## LaTiAlSnO6 (F-43m): volume per atom against strain along [001] under uniaxial stress

Question: at which strain along [001] under uniaxial stress does the volume per atom of LaTiAlSnO6 (F-43m) reach 11.268 Å³, within 0.008 Å³? Calculations with PBEsol in GPAW 26.7.0 answer it. We can run at -3.6, -2.4, -1.2 and 0 % only.

The first run, at 0 %, gives 11.322 Å³. Because stretching a crystal usually gives it more volume, a value that is too high points to -1.2 % as the next setting. It gives 11.268 Å³. This meets the target of 11.268 Å³ within tolerance, and no further runs are needed.